Finding the biaxial strain in the (10-10) plane that gives SiC (wurtzite) a target mean nearest-neighbour distance

The target here is a mean nearest-neighbour distance of 1.9006 Å for SiC (wurtzite), accepted within 0.0009 Å. Runs at different values of the biaxial strain in the (10-10) plane are calculated with Tersoff in LAMMPS 22 Jul 2025 until one meets it. Calculations are possible at 0, +1.5, +3 and +4.5 %. Settings in between these values are not covered.

At 0 %, the first calculation gives 1.8876 Å. The next setting follows from the fact that stretching a crystal usually moves its atoms apart. Since the value so far is too low, the run is made at +1.5 %, and the result is 1.8940 Å. A linear estimate from the last two results places the target near +3.0 %. The next run is therefore at +3 %, the closest setting available, and it gives 1.9002 Å. This value matches 1.9006 Å within the tolerance, which ends the search.